**The Poisson's ratio of Ga5As3P2 (Imm2) as a function of share of Ga replaced by In: work so far**

For Ga5As3P2 (Imm2), the task is to tune the share of Ga replaced by In until the Poisson's ratio is 0.2528, within 0.0008. Each setting is calculated with PET-OMat-S in UPET 0.3.1. The available settings are 40, 60, 80 and 100 %, and any answer must come from this list.

The first run, at 100 %, gives 0.2689. The first run already used the setting at the end of the range, and its value came out too high. Only settings on one side remain, so the next run used 80 %, which gave 0.2643. A linear estimate from the two most recent runs gives about 30 %. The nearest available setting is 40 %, which yields 0.2523. The value is within the tolerance, and we stopped the search at this point, after three runs in total.